The goal is to find, among 14 crystals that contain lead, a crystal with a minimum direct gap of 4.2 eV. A deviation of 0.1 eV is accepted. The minimum direct gap of each candidate is computed separately with PBEsol in VASP. Structural relaxation was done separately, using r2SCAN. Each candidate's mean atomic mass is already known. The table below shows these values.

| candidate | mean atomic mass (u) |
|---|---|
| Mg3Pb3Se4S2 (P4mm) | 89.54 |
| Sc2PbB2O7 (R32) | 35.89 |
| Ba2HfPbO6 (P4/mmm) | 75.63 |
| Ba4Sn5PbO15 (P4/mmm) | 63.60 |
| PbZrO3 (P4mm) | 69.28 |
| HfAl2PbO6 (P4/mmm) | 53.56 |
| Ba2TiPbO6 (Amm2) | 62.57 |
| BaTi3Pb2O9 (Cmmm) | 55.95 |
| NbPb2BiO6 (Amm2) | 81.23 |
| Pb7SeS6 (C2/m) | 122.98 |
| Pb5Se2S3 (Immm) | 129.01 |
| ZrIn2PbO6 (R32) | 62.41 |
| SrTi2PbO6 (P4/mmm) | 48.65 |
| PbSbAsO6 (P312) | 55.54 |

Among crystals that contain lead, a higher mean atomic mass mostly goes with a smaller minimum direct gap. The search uses this rule to choose the next candidate.

The first candidate is SrTi2PbO6. Its minimum direct gap comes out as 2.0 eV. The result falls short of the target. So we choose Sc2PbB2O7, whose mean atomic mass is lower at 35.89 u. Its result is 4.2 eV. The tolerance is met by this crystal. The search took two runs in total.